### Search over biaxial strain in the (001) plane for a chosen mean nearest-neighbour distance of KNiF3 (cubic perovskite)

Goal: find the biaxial strain in the (001) plane that brings the mean nearest-neighbour distance of KNiF3 (cubic perovskite) to 2.197 Å, give or take 0.005 Å. Method: SevenNet-l3i5, code: SevenNet 0.13.0. Only -3, -1.5, 0, +1.5 and +3 % are available as settings for a run.

Our first setting is −1.5 %. It gives 2.183 Å. Our last value was too low, and since stretching a crystal usually moves its atoms apart, we know where to look next. The run at +1.5 % gives 2.211 Å. A linear estimate from the last two runs points to about 0.0 %. We run at the closest available setting, 0 %, and get 2.206 Å. Between the neighbouring settings −1.5 % and 0 % the result passes through 2.197 Å, but neither run lands within the tolerance. The nearest is 0 % with 2.206 Å. A straight line between the two results puts the crossing at about −0.6 %. No setting is found.